Which strain along [0001] under uniaxial stress gives Sr2N (R-3m) the Fermi velocity we want

What strain along [0001] under uniaxial stress puts the Fermi velocity of Sr2N (R-3m) at 5.085 ×10⁵ m/s? Within 0.006 ×10⁵ m/s is good enough. We try settings one by one with r2SCAN in VASP. The choices are -0.5, 0, +0.5 and +1 %. Those are the only settings we can run.

We start at 0 %. That gives 5.125 ×10⁵ m/s.

That's too high. One run doesn't tell us which way to go. So we try -0.5 % next. It gives 5.082 ×10⁵ m/s.

That is inside the tolerance. We end the search after two runs.